**Tuning the volume per atom of MgSnO3 (R-3) by strain along [0001] under uniaxial stress**

The target is a volume per atom of 11.55 Å³ for MgSnO3 (R-3), with a tolerance of 0.01 Å³. We vary the strain along [0001] under uniaxial stress and compute each setting with rigid-ion Morse in LAMMPS 22 Jul 2025. Runs are possible only at -0.75, 0, +0.75 and +1.5 %, and the search therefore stays within this set.

We start at -0.75 % and obtain 11.40 Å³. The current value is too low. Since stretching a crystal usually gives it more volume, the search moves to +0.75 %, which gives 11.50 Å³. A straight line through the two latest runs points to about +1.50 %. The closest available setting, +1.5 %, returns 11.55 Å³. With this result inside the tolerance around the target of 11.55 Å³, the search concludes after three runs.